**Candidate search by shear modulus across crystals that contain cadmium**

Question: which of 11 crystals that contain cadmium has a shear modulus of 11 GPa, within 1 GPa? The shear modulus is calculated for one candidate at a time with PBE in the unnamed code.

From earlier calculations, the formation energy of each candidate is:

```
candidate,structure,formation energy (eV/atom)
Zn3Cd3TeSe3S2,P31m,-0.6207
Cd2Sn2AsP3,C2,-0.1249
Cr3AlCd2S8,R-3m,-0.7866
Cd2TeSe,R3m,-0.5284
MnCdTe2,R3m,-0.2665
BaMgCd4Sb4,P2/m,-0.3246
Cd2Hg3Te3Se2,Cm,-0.3179
MgZn2CdTe4,P-4m2,-0.5534
ZnCd3O4,Pm-3m,-1.0070
ZnCdSn2O6,R3,-1.4341
Li2CdSiTe4,I-4,-0.5327
```

For crystals that contain cadmium, earlier results link a higher formation energy to a lower shear modulus in most cases. The choice of candidates follows that trend.

Cd2TeSe was calculated first and gives 14 GPa. That is too high, so a crystal with a higher formation energy is next: BaMgCd4Sb4, with a formation energy of -0.3246 eV/atom. It gives 12 GPa. Target of 11 GPa met. This crystal is the one the search was after.